**Band gap of GeSnC2 (Cm) as a function of biaxial strain in the (001) plane**

The band gap of GeSnC2 (Cm) depends on the biaxial strain in the (001) plane. The setting at which it reaches 1.961 eV, within 0.008 eV, is located here by calculations with PBEsol in GPAW. The available settings are restricted to -0.5, 0, +0.5 and +1 %, and no intermediate values can be computed.

The initial run is made at 0 %. It gives 1.943 eV. The value falls short of the target. One run alone does not indicate the direction of change, so a further run follows at +1 %, giving 1.814 eV.

As the previous change moved the result away from the target, the search turns to the other side, to -0.5 %. The value there is 1.965 eV. The result is thus close enough to the target, and the search is complete after three runs. An interpolation between the runs places the exact value of 1.961 eV at approximately -0.409 %.